For LaEuP2O8 (I-4m2), find the biaxial strain in the (110) plane that gives a density of 5.048 g/cm³, to within 0.005 g/cm³. You compute each setting with PBEsol in VASP 6.6.1. You can run the calculation only at -2, -1, 0, +1 and +2 %.

The first run, at 0 %, gives 5.070 g/cm³. The current value is too high. From physics we know that stretching a crystal usually lowers its density, so +2 % is the sensible next choice. It yields 5.030 g/cm³. Drawing a straight line through the last two results puts the target near +1.1 %. The run at +1 %, the nearest setting, gives 5.049 g/cm³. That meets the target within the tolerance. The search ends here, after three runs.

The table below lists every run described above, in the order in which they were made.

| strain (%) | density (g/cm³) |
|---|---|
| 0 | 5.070 |
| 2 | 5.030 |
| 1 | 5.049 |